Selection of a candidate from films with (001) faces that contain aluminium on the basis of surface energy

This section describes a search among 10 films with (001) faces that contain aluminium for a surface energy of 0.823 J/m² (tolerance 0.040 J/m²). Candidates were calculated sequentially with MEAM in LAMMPS 22 Jul 2025.

The mean nearest-neighbour distance of each candidate, as known from earlier calculations, is listed in the table below.

```
candidate     crystal structure   film  mean nearest-neighbour distance (Å)
Al4Ni3(001)                C2/m  6.2 Å                                 2.47
AlPt(001)                 P2_13  9.8 Å                                 2.50
Al2Ni(001)                 Immm  8.0 Å                                 2.54
Al6Co(001)                 Immm  9.8 Å                                 2.65
MgAl(001)                 Fd-3m  6.4 Å                                 2.91
AlCo(001)                 P2_13  9.1 Å                                 2.33
AlPd8(001)               I4/mmm  3.9 Å                                 2.62
Al3Fe4(001)              I4/mmm  9.8 Å                                 2.50
Al2CoNi(001)               P2_1  4.6 Å                                 2.29
Al(001)                     fcc  8.0 Å                                 2.86
```

For films with (001) faces that contain aluminium, earlier calculations indicate that the surface energy is mostly lower where the mean nearest-neighbour distance is larger. This relation informed the order in which candidates were examined.

1. The first calculation, for Al2Ni(001), yields a surface energy of 1.125 J/m².
2. Being above the target, this result points to a larger mean nearest-neighbour distance. Al6Co(001), with 2.65 Å, was therefore calculated next and gives 0.951 J/m².
3. Since the result is too high, a candidate with a larger mean nearest-neighbour distance was selected, namely Al(001) (2.86 Å), which gives 0.848 J/m².

Its value matches the target of 0.823 J/m² within the tolerance, so this is the crystal being looked for.